Target: a strain normal to the plane of 1.12 % for CoWP (Pnma), within 0.20 %. The biaxial strain in the (001) plane is varied. Runs use PET-OMat-S in UPET. Runs are available only at -2.4, -1.2, +1.2 and +2.4 %.

First run: +2.4 %, giving -1.66 %.

Current value: too low. It is known that a crystal that is stretched in a plane usually gets thinner across it. That points to +1.2 %, which gives -0.86 %.

The last step moved toward the target but stopped short. A run further on, at -1.2 %, gives 1.04 %.

That is close enough to 1.12 %. Search done after three runs.